I tried to determine the strain along [001] under uniaxial stress at which NaSr2SiI (P4mm) reaches a uniaxial stress of 0.479 GPa, allowing a deviation of 0.050 GPa. All runs were done with r2SCAN in GPAW. Only -2, -1, +1 and +2 % could be used as settings in my runs.

I started at -1 % and got -0.270 GPa. Because more stretching needs more tensile stress, and my value was too low, I tried +1 % next and obtained 0.243 GPa. The straight line through the two most recent points meets the target at about +1.9 %, so I chose +2 % as the nearest possible setting. This gave 0.465 GPa. Since this lies within the tolerance, I took it as the final result and stopped.